This search finds the strain along [0001] under uniaxial stress that gives Si7GeSnC7 (P3m1) a uniaxial stress of 3.993 GPa, within 0.400 GPa. Each run is a PBEsol calculation in VASP 6.6.1. The accessible settings are limited to -1, -0.5, +0.5 and +1 %.

At +0.5 %, the first run yields 2.012 GPa. The value so far is too low. Since more stretching needs more tensile stress, the next run uses +1 %, which gives 3.962 GPa. The value falls within the tolerance, and no further runs are needed.